The pressure at which LiZnP (half-Heusler) reaches a target mean nearest-neighbour distance

We search for the pressure that sets the mean nearest-neighbour distance of LiZnP (half-Heusler) to 2.3674 Å within 0.0050 Å. Each run uses PBEsol in Quantum ESPRESSO 7.5. Calculations are available only at 0, 3, 6, 9 and 12 GPa.

At 6 GPa, the first calculation yields 2.3943 Å. The result to date is too high. The next step follows from the fact that pressure usually brings the atoms closer together. Setting 12 GPa gives 2.3499 Å. Fitting a straight line to the last two points gives roughly 9.6 GPa. The nearest setting we can use is 9 GPa. It returns 2.3709 Å. This agrees with the target within the tolerance, and the search ends.

A complete list of runs, in order of execution, follows.

| pressure (GPa) | mean nearest-neighbour distance (Å) |
|---|---|
| 6 | 2.3943 |
| 12 | 2.3499 |
| 9 | 2.3709 |